Objective: identify which of 12 crystals that contain arsenic has a density of 3.445 g/cm³, within 0.100 g/cm³. The density is calculated for one candidate at a time with r2SCAN in VASP 6.6.1. The following table gives the mean atomic mass of every candidate, which is available in advance.

\begin{tabular}{lrr}
\hline
candidate & structure & mean atomic mass (u) \\
\hline
Al3Ga3Sb4As2 & Cm & 77.25 \\
Ga3AsN2 & Cmc2\_1 & 52.02 \\
ZnHgAs & half-Heusler & 113.63 \\
Al5GaSbAs3P2 & Cm & 51.09 \\
ZrAs & P6\_3/mmc & 83.07 \\
LiBeAs & P6\_3/mmc & 30.29 \\
RbCo2As2 & I4/mmm & 70.64 \\
Al3BiAs2 & Imm2 & 73.30 \\
Al2GaIn5Sb2As6 & Pm & 86.93 \\
Al3AsP2 & P-3m1 & 36.30 \\
Al5In3As8 & P3m1 & 67.42 \\
CrAs & NiAs type & 63.46 \\
\hline
\end{tabular}

For crystals that contain arsenic, earlier results indicate that mean atomic mass and density mostly rise together: a higher mean atomic mass goes with a higher density. This relation is used to select candidates.

For Al5In3As8, the first crystal calculated, the density comes out as 4.500 g/cm³.

Above target. Selecting a lower mean atomic mass: Al5GaSbAs3P2, mean atomic mass 51.09 u, result 3.686 g/cm³.

Since the value exceeds the target, the search moves to a lower mean atomic mass. Al3AsP2, at 36.30 u, gives 3.601 g/cm³.

The value is too high. LiBeAs, with its lower mean atomic mass of 30.29 u, is calculated next and yields 3.215 g/cm³.

The search ends here without a candidate. According to the rule that guided it and the values computed so far, the wanted crystal would have a mean atomic mass from 30.29 u to 36.30 u, and none of the candidates not yet computed lies in that interval. Of the crystals computed, Al3AsP2 came closest, at 3.601 g/cm³.